Films with (001) faces that contain oxygen: looking for a suitable band gap

Here is the search for a band gap of 3.4 eV, within 0.2 eV, among 8 films with (001) faces that contain oxygen. The band gap was calculated for one candidate at a time, with r2SCAN in VASP. From earlier calculations, the mean nearest-neighbour distance of each candidate is as follows:

| candidate | crystal structure | film | mean nearest-neighbour distance (Å) |
|---|---|---|---|
| NbInO4(001) | P2/c | 7.7 Å | 1.9297 |
| LiScO2(001) | P4_12_12 | 4.9 Å | 1.9005 |
| Sr2CuO4(001) | I4/mmm | 18.3 Å | 2.0937 |
| BaTeO3(001) | P2_1/m | 6.8 Å | 2.0460 |
| NaBrO3(001) | P2_13 | 10.0 Å | 1.8014 |
| AgO(001) | P2_1/c | 8.1 Å | 2.0569 |
| GeO2(001) | P4_12_12 | 5.4 Å | 1.6969 |
| Ba2MoO4(001) | I4/mmm | 6.7 Å | 2.2534 |

Past results for films with (001) faces that contain oxygen show the mean nearest-neighbour distance and band gap moving in opposite directions for the most part, with a larger mean nearest-neighbour distance generally meaning a smaller band gap. That shaped the order of the search.

1. I started with BaTeO3(001), which came out at 4.1 eV.
2. That is too high, so the next candidate had a larger mean nearest-neighbour distance: Sr2CuO4(001), at 2.0937 Å. It gave 0.0 eV.
3. A linear estimate based on the last two runs points to a mean nearest-neighbour distance of about 2.0541 Å, so I took AgO(001), whose mean nearest-neighbour distance of 2.0569 Å is the nearest remaining. It gave 0.0 eV.

I've come to the end of the search without finding a match. Going by the results so far and the rule we've been searching by, the crystal we want should have a mean nearest-neighbour distance between 2.0460 Å and 2.0569 Å, but none of the candidates I haven't yet tried falls in that range. Over three runs in all, the nearest I got was BaTeO3(001), at 4.1 eV.